This section looks for the pressure at which the band gap of Li2Te (antifluorite) is 3.36 eV, within 0.02 eV. All runs use G0W0@PBEsol in VASP 6.6.1. PBEsol was used beforehand to relax the crystal structures. The accessible settings are limited to 0, 2, 4 and 6 GPa, and no intermediate values can be run.

A first run at 0 GPa yields 3.56 eV. With the first run at the end of the available range and its result too high, all remaining candidates lie on one side. 2 GPa is tried next and gives 3.46 eV. From a linear estimate through the last two runs, the target lies near 4.0 GPa. The run at 4 GPa, the closest available, gives 3.36 eV. This meets the target of 3.36 eV within the tolerance, and no further runs are needed after three runs.